The target is a density of 3.707 g/cm³ for SiGeN2O (P2_1), with a tolerance of 0.010 g/cm³. The setting varied is the biaxial strain in the (010) plane. Each run uses MACE-MPA-0 in MACE. Calculations are available only at -1.5, -0.75, 0, +0.75 and +1.5 %.

A first calculation at 0 % yields 3.633 g/cm³. A result that is too low calls for a change of setting. The change is chosen because stretching a crystal usually lowers its density. −0.75 % is taken next. It yields 3.680 g/cm³. The straight line through the last two points gives −1.18 %. The nearest possible setting is −1.5 %. There the value is 3.729 g/cm³. Settings −1.5 % and −0.75 % are neighbours. One result lies above 3.707 g/cm³, the other below it. Both are outside the tolerance. The closer result belongs to −1.5 % and is 3.729 g/cm³. A linear estimate places the target at about −1.16 %.

For reference, the following table gives every run in the order in which it was made.

```
strain (%)  density (g/cm³)
0                     3.633
−0.75                 3.680
−1.5                  3.729
```